Our aim was to identify, among 12 films with (100) faces, a crystal with an electron affinity of 2.144 eV to within 0.100 eV. Each candidate's electron affinity was calculated in turn with HSE06@PBE in GPAW. The structures used here were relaxed beforehand with PBEsol. As a starting point, the band gap of each candidate, obtained in earlier calculations, is given in the table below.

```
candidate       crystal structure             film  band gap (eV)
Si2Ge3Sn(100)               I-4m2  6.1 Å, H-capped           1.70
ZnCd2SeS2(100)               Imm2            8.1 Å           2.73
BeO(100)                 P4_2/mnm           11.5 Å           7.39
Al2GaP3(100)                I-4m2            5.8 Å           1.08
Ga3AsP2(100)               Cmc2_1            5.8 Å           1.64
Ga2InP3(100)                I-4m2            5.9 Å           0.91
PbClF(100)                 P4/nmm           10.2 Å           4.55
HfSiO4(100)                Pmn2_1            8.9 Å           4.91
HfSnS4(100)                  P2_1           18.6 Å           1.35
Bi2Se3(100)                  Pnma            5.8 Å           1.50
GaNO4(100)                    I-4            6.8 Å           4.50
Te8S(100)                      C2            7.4 Å           1.25
```

Earlier results for films with (100) faces show that those with a larger band gap mostly have a smaller electron affinity, and this was used to guide the choice of candidates.

The search opened with Ga3AsP2(100), which gave 4.287 eV.

The result was too high. We therefore chose a candidate with a larger band gap, HfSiO4(100) with 4.91 eV, and obtained 2.128 eV.

With this result the sought crystal had been found, and no further candidates were examined.